Tuning the strain normal to the plane of CdHgPCl (Pmm2) by biaxial strain in the (010) plane

The target is a strain normal to the plane of 1.2 % for CdHgPCl (Pmm2), with a tolerance of 0.1 %. The setting varied is biaxial strain in the (010) plane, and each point is calculated with PBE+D3(BJ) in CP2K 2026.2. Only -2.4, -1.2, +1.2 and +2.4 % can be used as settings for the runs.

We start at -1.2 % and obtain 0.6 %.

The value so far is too low. Since a crystal that is stretched in a plane usually gets thinner across it, the next run uses -2.4 %, which gives 1.2 %.

This is within the tolerance, so the search ends after two runs.